Calculations with r2SCAN, carried out in GPAW 26.7.0 for one candidate after another, are used to find which of 10 crystals that contain chlorine has a minimum direct gap of 2.7 eV within 0.1 eV. The structures used here are those obtained from a preceding relaxation with rev-vdW-DF2. The following table gives the mean atomic mass, known already, for all candidates.

| candidate | mean atomic mass (u) |
|---|---|
| Ga2NCl (Pmn2_1) | 47.2 |
| SnPbCl4 (P2/m) | 78.0 |
| CdPb2Cl6 (P3m1) | 82.2 |
| CdCl2 (R-3m) | 61.1 |
| HgCl2 (R-3m) | 90.5 |
| CaCl2 (R-3m) | 37.0 |
| In2ICl (Amm2) | 98.0 |
| ZnCl2 (R-3m) | 45.4 |
| Tl2ICl (Amm2) | 142.8 |
| Ga2AsCl (Pmn2_1) | 62.5 |

Previous results for crystals that contain chlorine indicate that a higher mean atomic mass mostly comes with a smaller minimum direct gap. Candidates are chosen with this in mind.

The first candidate is CaCl2, whose minimum direct gap comes out at 6.2 eV.

The result lies above the target. The next candidate therefore has a higher mean atomic mass, namely In2ICl at 98.0 u, and gives 1.5 eV.

Drawing a straight line through the last two points, one expects the target at a mean atomic mass of roughly 82.4 u. The nearest remaining crystal is CdPb2Cl6, with 82.2 u, which yields 3.2 eV.

The linear estimate from the last two results is a mean atomic mass of about 86.8 u. Closest to this among those left is HgCl2 at 90.5 u, giving 2.7 eV.

That matches the target of 2.7 eV within the tolerance, so this is the crystal that was looked for.